The question is which of 16 crystals that contain cobalt has a density of 5.16 g/cm³, within 0.20 g/cm³. The density is calculated with MACE-MPA-0 in MACE, one candidate after the other.

Candidates and their known mean atomic mass:

```
candidate,mean atomic mass (u)
FeCo (CsCl type),57
YCo4Ni (Cmmm),64
Co2PdPtSiGe3 (Pm),83
Fe2CoNi2Pt3 (Pmm2),109
Al4Co2RhRu (Pmm2),54
Co2Pt5IrSi8 (Cm),94
Co2PdSi6 (P-3m1),44
Co2SiGe (P2_1),55
Co4GeSn (P-6m2),71
Fe3Co2Ni6Pt (Pm),69
CoCu3 (Cmmm),62
Co3Ag3Sn2 (R3m),92
TiNb2Co7Mo3 (R3m),72
Fe3Co2Cu7 (P-4m2),61
Co3W (P6_3/mmc),90
Co3Se4 (Fd-3m),70
```

In earlier results for crystals that contain cobalt, the mean atomic mass and the density mostly rise together. A higher mean atomic mass points to a higher density. This guides the search.

We start with Co2SiGe. It gives 7.86 g/cm³. The result is above the target. Next is Co2PdSi6, whose mean atomic mass is lower, at 44 u. It gives 5.18 g/cm³. The search is complete. This is the crystal it was looking for.